# Finding the pressure that gives Co2NiRuSi8 (R3m) a chosen volume per atom

This example asks at which pressure the volume per atom of Co2NiRuSi8 (R3m) equals 12.676 Å³, to within 0.020 Å³. We answer it by calculations in VASP 6.6.1 with PBEsol. Calculations are available only at the following settings: 0, 2.5, 5 and 7.5 GPa.

At 0 GPa, the first calculation gives 13.144 Å³. The value so far is too high. Since pressure lowers the volume per atom, the next setting should lie on the side this indicates, so we try 5 GPa. It gives 12.813 Å³.

From a straight line through the two most recent results, the target lies at about 7.1 GPa. So the next run is at 7.5 GPa, the nearest available setting. It gives 12.664 Å³. The search therefore ends after three runs, since the result is within the tolerance.

The table below lists all of these runs in the order in which they were made.

\begin{tabular}{lr}
\hline
pressure (GPa) & volume per atom (Å³) \\
\hline
0 & 13.144 \\
5 & 12.813 \\
7.5 & 12.664 \\
\hline
\end{tabular}